Question: which of 12 films with (100) faces has an ionisation energy of 4.862 eV, within 0.100 eV? The ionisation energy is calculated with PBEsol in VASP, one candidate at a time. Each candidate's band gap, as found in earlier calculations, is given in the table.

| candidate | crystal structure | film | band gap (eV) |
|---|---|---|---|
| GaInTe5(100) | I-4 | 11.9 Å | 0.973 |
| MgHg2Te3(100) | I-4m2 | 6.9 Å | 1.058 |
| BaSeS3(100) | P2_1/m | 16.3 Å | 1.086 |
| LiGaSeS(100) | Pmn2_1 | 3.9 Å | 2.377 |
| Li3Al2GaO6(100) | C2/m | 4.3 Å | 2.301 |
| NbPO5(100) | P4/nmm | 12.9 Å | 2.424 |
| HgTe(100) | zinc blende | 9.2 Å | 0.614 |
| Al2GaAs3(100) | Imm2 | 8.0 Å | 1.015 |
| Al3Ga2As3P2(100) | Imm2 | 7.9 Å | 0.997 |
| MgSiO3(100) | C2/m | 5.2 Å | 2.928 |
| ZrHfO4(100) | P2_1 | 5.0 Å | 3.345 |
| Al4GaSb5(100) | Imm2 | 4.4 Å | 1.300 |

The choice uses a trend from earlier results for films with (100) faces: where the band gap is larger, the ionisation energy is mostly higher.

1. The search starts with NbPO5(100), which gives 7.825 eV.
2. The result is above the target. A smaller band gap is needed, so HgTe(100) (0.614 eV) comes next and gives 4.896 eV.

With this result the target 4.862 eV is met, and this crystal is the answer.